Here's the question. At what pressure does the lattice parameter a of InB3As2N2 (R3m) reach 3.19 Å, within 0.01 Å? We answer it with GFN1-xTB calculations in tblite. The choices are 0, 4, 8, 12 and 16 GPa. Those are the only settings we can run.

The first run is at 16 GPa, and it gives 3.12 Å. Right now we are too low. Here is the physics: pressure usually shortens the lattice parameters. That points to 12 GPa. The result is 3.14 Å. That step went the right way, but not far enough. So we go further, to 8 GPa. We get 3.16 Å.

We're closer, but not there yet. Keep going, to 0 GPa. That gives 3.22 Å. Put a straight line through those two points. The target sits at roughly 4.0 GPa. We run 4 GPa, the nearest setting, and get 3.19 Å. That is within the tolerance. We stop here.

The table below lists every run so far, in order.

| pressure (GPa) | a (Å) |
|---|---|
| 16 | 3.12 |
| 12 | 3.14 |
| 8 | 3.16 |
| 0 | 3.22 |
| 4 | 3.19 |